## Search over biaxial strain in the (001) plane for a target density in GaAlSb2 (P-4m2)

At which biaxial strain in the (001) plane does the density of GaAlSb2 (P-4m2) come to 4.699 g/cm³, within 0.010 g/cm³? This is determined by calculations with PBE+D3 in SIESTA. Runs can only be made at the following settings: -1.2, 0, +1.2 and +2.4 %.

Starting at 0 %, the result is 4.721 g/cm³. The result so far is too high, and stretching a crystal usually lowers its density. On that basis the search continues with +2.4 %, which returns 4.607 g/cm³. The target lies between the results at 0 % and +2.4 %. The next run, at +1.2 %, gives 4.662 g/cm³. The search stops here without a result inside the tolerance. The target, 4.699 g/cm³, falls between the values from the neighbouring settings 0 % and +1.2 %. Setting 0 % gives the closest value, 4.721 g/cm³. By linear interpolation, the target would be reached at about +0.4 %.